Setting the density of Zr2SnC (P6_3/mmc) by biaxial strain in the (0001) plane

This search uses SevenNet-0 in SevenNet 0.13.0 to find out at which biaxial strain in the (0001) plane the density of Zr2SnC (P6_3/mmc) comes to 7.223 g/cm³, within 0.010 g/cm³. The available settings are limited to -1.5, -0.75, 0, +0.75 and +1.5 %.

The search opens with a run at 0 %. The result is 7.114 g/cm³. The current value is too low. It is known that stretching a crystal usually lowers its density, so -1.5 % is the sensible next setting. It gives 7.223 g/cm³. This is close enough to 7.223 g/cm³, and the search ends.